## A screen of crystals of space group I-4 for a chosen band gap

We have 9 crystals of space group I-4. We want one whose band gap is 4.7 eV, give or take 0.2 eV. The band gap comes from PBE calculations in CP2K, one crystal after another. The structures used here come from an earlier relaxation with PBEsol.

The table below gives the mean atomic mass of all candidates. These values are known beforehand.

```
candidate,mean atomic mass (u)
GaPO4,27
LiIn2CuSe4,77
AlPO4,20
HfSiGe2O8,40
Hf2SiGeO8,49
BaCaTiSnO6,44
Cu2ZnSnS4,55
BPO4,18
CaCdMo2O8,39
```

Earlier results for crystals of space group I-4 show that a higher mean atomic mass mostly goes with a smaller band gap. This guides the choice. The search begins with HfSiGe2O8, which gives 1.8 eV. The result is below the target. Next: a crystal with a lower mean atomic mass, namely BPO4 (18 u). Result: 7.4 eV. A straight line through the last two results reaches the target at a mean atomic mass near 29 u. The closest candidate still left is GaPO4 (27 u), which gives 4.8 eV. So the search ends with this crystal, close enough to 4.7 eV.